**Search among films that contain aluminium for a crystal with a given work function**

Among 9 films that contain aluminium, a crystal with a work function of 4.71 eV, within 0.02 eV, was sought. Candidates were calculated one after another using PBE in Quantum ESPRESSO.

For each candidate, mean nearest-neighbour distance was available from earlier calculations and is shown here.

| candidate | crystal structure | film | mean nearest-neighbour distance (Å) |
|---|---|---|---|
| AlBAs2(11-20) | R3m | 5.6 Å | 2.17 |
| La2AlPtSi2(100) | Imm2 | 4.3 Å | 2.65 |
| AlRu(110) | CsCl type | 17.0 Å | 2.59 |
| MnAlNi(11-20) | P6_3/mmc | 6.2 Å | 2.44 |
| Mg2AlAu(0001) | – | 8 Å, Al at the surface | 2.74 |
| Al2Si(10-10) | CdI2 type | 12.3 Å | 2.69 |
| Al3Ni2Cu2(001) | C2/m | 11.7 Å | 2.44 |
| MnAlCoCu(110) | P4mm | 8.3 Å | 2.47 |
| Al2CoCu(110) | Cmme | 8.5 Å | 2.45 |

In earlier results for films that contain aluminium, a smaller work function was mostly found where the mean nearest-neighbour distance was larger. This trend guided the search.

The first candidate was Al2Si(10-10), with a work function of 4.21 eV.

Since the last result fell short of the target, AlRu(110) was tried next, as its mean nearest-neighbour distance of 2.59 Å was smaller. It gave 4.71 eV.

Its result lay close enough to the target of 4.71 eV, so this was the crystal that was looked for.